Which of 12 crystals that contain phosphorus reaches a maximum zone-centre phonon frequency without LO shift of 256.16 cm⁻¹, to within 20.00 cm⁻¹? Candidates are calculated in turn with PET-OMat-S in UPET 0.3.1. The table gives the known mean atomic mass of every candidate.

```
candidate          mean atomic mass (u)
TaNb2P3 (Imm2)                    76.61
TaNbMo2P4 (Imm2)                  73.71
Li2TaPO6 (R-3)                    32.18
AlGa2AsP2 (P3m1)                  50.55
AgPO3 (R-3)                       37.37
Ga2InBi2P (I-4m2)                117.20
Al2PN (Pmc2_1)                    24.74
Fe3CoNi2P3 (Amm2)                 48.53
CrP2 (P6/mmm)                     37.98
Ga4Sb2AsP (Cm)                    78.54
CrFePd2P2 (P-62m)                 63.77
AlSbP2 (R3m)                      52.67
```

Earlier results for crystals that contain phosphorus show that those with a higher mean atomic mass mostly have a lower maximum zone-centre phonon frequency without LO shift, and this guides the choice of candidates.

The first candidate is AlSbP2, with a maximum zone-centre phonon frequency without LO shift of 463.92 cm⁻¹. This is too high, so a crystal with a higher mean atomic mass is next: TaNb2P3, with 76.61 u. It gives 386.39 cm⁻¹. Following a straight line through the two latest results, the target lies at a mean atomic mass near 116.82 u, so Ga2InBi2P (117.20 u), the nearest remaining candidate, is tried and gives 262.79 cm⁻¹. This crystal is the one sought, which ends the search after three runs.